We sought, among 10 crystals of two elements, a crystal with a minimum direct gap of 1.337 eV to within 0.200 eV. Candidates were calculated one after another with PBEsol using VASP.

Below, each candidate is listed together with its known mean atomic mass.

\begin{tabular}{lr}
\hline
candidate & mean atomic mass (u) \\
\hline
LiF (zinc blende) & 12.97 \\
AgI (rock salt) & 117.39 \\
GeSe (wurtzite) & 75.80 \\
LiBr (CsCl type) & 43.42 \\
Ba3Pb2 (P4\_32\_12) & 165.28 \\
ZnP2 (P4\_12\_12) & 42.44 \\
Rb2Se3 (Cmc2\_1) & 81.57 \\
CsI (CsCl type) & 129.91 \\
Li2O (antifluorite) & 9.96 \\
Si3As4 (P-43m) & 54.85 \\
\hline
\end{tabular}

Among crystals of two elements, a higher mean atomic mass has mostly been found together with a smaller minimum direct gap in earlier results, and the selection of candidates was guided accordingly. We began with Si3As4, for which the minimum direct gap is 0.460 eV. Since the result is too low, ZnP2, whose mean atomic mass is lower at 42.44 u, was calculated next, giving 1.465 eV. The result for ZnP2, 1.465 eV, lies within the tolerance, and the search ends after two runs.